### Bulk modulus of crystals of three elements: search for a target value

To find which of 10 crystals of three elements has a bulk modulus of 84.8 GPa within 6.0 GPa, candidates are calculated singly with PET-OMat-S in UPET. Earlier calculations provide the mean nearest-neighbour distance of all candidates. They are listed here.

| candidate | structure | mean nearest-neighbour distance (Å) |
|---|---|---|
| Ca2Pb3Sb3 | P-4m2 | 3.4039 |
| Li2GeSe3 | Imm2 | 2.4232 |
| AlCoCu2 | Immm | 2.4555 |
| Al2GaN3 | I-4m2 | 1.9155 |
| HfCoF6 | Fm-3m | 2.0091 |
| ThAl8Ni4 | I4/mmm | 2.6071 |
| LuIn2Pt | P4/mmm | 3.0287 |
| Ti3Al2Mo | P-3m1 | 2.7037 |
| MoSi2C3 | Imm2 | 1.9110 |
| CeHfN2 | P4/mmm | 2.3957 |

For crystals of three elements, earlier results link the mean nearest-neighbour distance to the bulk modulus: where the mean nearest-neighbour distance is larger, the bulk modulus is mostly lower. The choice of candidates follows this.

First, Ti3Al2Mo is calculated: 133.1 GPa.

The result exceeds the target. LuIn2Pt, whose mean nearest-neighbour distance is larger at 3.0287 Å, follows and gives 86.6 GPa.

The crystal matches the target of 84.8 GPa. The search ends after two runs.